# Sc2GeTe3Se (Imm2): setting the volume per atom by biaxial strain in the (001) plane

We look for the biaxial strain in the (001) plane that brings the volume per atom of Sc2GeTe3Se (Imm2) to 27.39 Å³ (tolerance 0.06 Å³), calculating with PBE in GPAW. Only the settings -3.6, -2.4, -1.2 and 0 % are available for runs.

A first run at 0 % yields 27.91 Å³.

Stretching a crystal usually gives it more volume. With the value so far too high, the search continues at -2.4 %, which yields 27.00 Å³.

A straight line through the two latest runs hits the target near -1.4 %, so the next run is at -1.2 %. It gives 27.43 Å³.

With this result inside the tolerance, the search is complete.